Adjusting pressure to reach a set volume per atom for Na2SeO (P-6m2)

Search over the pressure for Na2SeO (P-6m2), target volume per atom 17.47 Å³, tolerance 0.20 Å³. Method PET-MAD-S 1.6, program UPET 0.3.1. Runs can be set up at 0, 2.5, 5 and 10 GPa. Intermediate settings are not possible.

First run at 0 GPa: 18.80 Å³. So far the value is too high. The next run uses 2.5 GPa, chosen because pressure lowers the volume per atom. It gives 17.45 Å³.

That meets the target 17.47 Å³ within tolerance. Search stopped after two runs. Exactly 17.47 Å³ would lie at about 2.46 GPa, interpolated from the runs.